Determination of the biaxial strain in the (111) plane at which Al (fcc) attains a specified Fermi velocity

For Al (fcc), the biaxial strain in the (111) plane is to be found at which the Fermi velocity equals 15.245 ×10⁵ m/s within 0.008 ×10⁵ m/s. Runs are made with r2SCAN in the unnamed plane-wave code. Only the settings -0.8, 0, +0.8 and +1.6 % can be used for runs.

The search is begun at 0 %, where 15.301 ×10⁵ m/s is found. As the result is too high and a single run does not indicate the direction, a second calculation is performed at +0.8 %, yielding 15.241 ×10⁵ m/s.

Agreement with the target within the tolerance is reached, and the search is closed, two runs having been made. Interpolation between the calculated points places exactly 15.245 ×10⁵ m/s at roughly +0.747 %.